Below, 13 crystals that contain tungsten are examined one at a time until one has a maximum zone-centre phonon frequency without LO shift within 20 cm⁻¹ of 859 cm⁻¹. Each maximum zone-centre phonon frequency without LO shift is calculated with PET-OMAD-S in UPET.

The mean nearest-neighbour distance of each candidate is known from earlier calculations and is listed below.

```
candidate           mean nearest-neighbour distance (Å)
WSnO5 (Pm)                                        1.897
WO3 (ReO3 type)                                   1.903
W3Mo5 (C2)                                        2.713
Nb3W (Pmma)                                       2.777
MgW2 (cubic Laves)                                2.810
SrWSe4 (I4_1/a)                                   2.458
HfWO5 (Cm)                                        1.891
TaNbW2Se8 (Cmmm)                                  2.492
Ag2W3O9 (P-3m1)                                   2.041
TiCuRhW (P4mm)                                    2.595
ZrHfV2W2 (Pmma)                                   2.760
W2MoSi5Ge (Cm)                                    2.594
TaNbWC3 (P3m1)                                    2.196
```

For crystals that contain tungsten, earlier results suggest that a larger mean nearest-neighbour distance usually comes with a lower maximum zone-centre phonon frequency without LO shift, and the search follows this.

Starting with SrWSe4, we obtain 314 cm⁻¹.

The value lies below the target. The next candidate, HfWO5, has a smaller mean nearest-neighbour distance of 1.891 Å and yields 898 cm⁻¹.

Drawing a straight line through the last two results, we expect the target near a mean nearest-neighbour distance of 1.929 Å. WO3, with 1.903 Å, is the nearest remaining candidate and gives 582 cm⁻¹.

Too low. Moving to a smaller mean nearest-neighbour distance, the search takes WSnO5, at 1.897 Å, which returns 873 cm⁻¹.

This crystal is the one the search was for. It took four runs to find it.